# Al2Ga6TeSe7 (P3m1): biaxial strain in the (10-10) plane required for a target strain normal to the plane

The biaxial strain in the (10-10) plane is sought at which Al2Ga6TeSe7 (P3m1) has a strain normal to the plane of −0.352 %, within 0.040 %, using calculations with PBE+D3(BJ) in GPAW. Runs could be performed at -1, -0.5, +0.5 and +1 % and at no other settings.

At +0.5 %, the first run yields −0.191 %.

The value so far is too high. Since a crystal that is stretched in a plane usually gets thinner across it, the next setting is +1 %, which gives −0.373 %.

This falls within the tolerance, which concludes the search.